Target: a strain normal to the plane of −1.42 % for Mg2GeSnO6 (R3), within 0.10 %, to be reached by adjusting the biaxial strain in the (11-20) plane. Runs use MACE-MPA-0 in MACE. Runs are possible only at -2, -1, +1 and +2 %.

First run at −1 % gives 0.72 %. Current result too high, and a crystal that is stretched in a plane usually gets thinner across it, so the search moves to +1 %. Result: −0.72 %. Following a straight line through the last two runs, about +2.0 % should hit the target. At +2 %, the nearest setting available, the result is −1.43 %. The run at +2 % gives −1.43 %, which meets the target. Total: three runs.